Among 14 crystals that contain arsenic, the one with a density of 3.396 g/cm³ is to be found, to within 0.100 g/cm³. The candidates are calculated one at a time in VASP with N12.

Before the search is started, the mean atomic mass is known for every candidate, as shown below.

| candidate | structure | mean atomic mass (u) |
|---|---|---|
| GaAs | zinc blende | 72.3 |
| Al3As2P | Imm2 | 43.6 |
| Ga2In2Bi3As | Pmm2 | 133.9 |
| Ga2In2Sb3As | Pmm2 | 101.2 |
| GaAs | NiAs type | 72.3 |
| Zn2Si2As3P | C2 | 55.3 |
| NbAs | I4_1md | 83.9 |
| Ga2In2AsP3 | Pmm2 | 67.1 |
| As2SeO2 | I4/mmm | 52.2 |
| AlGaInAs3 | P3m1 | 72.7 |
| In6AsN5 | P31m | 69.5 |
| ZnGeAs2 | I-42d | 72.0 |
| Al3SbAs2 | Imm2 | 58.8 |
| GaAs | Pa-3 | 72.3 |

For crystals that contain arsenic, the mean atomic mass and the density have mostly risen together in earlier results: a higher mean atomic mass went with a higher density. The next candidate is chosen on this basis. To begin with, the density of Ga2In2AsP3 is calculated. It is 4.853 g/cm³. The result lies above the target. For this reason Al3As2P is taken next, as its mean atomic mass is lower (43.6 u). A value of 3.389 g/cm³ is obtained. This crystal is therefore the one that was looked for, and the search is complete.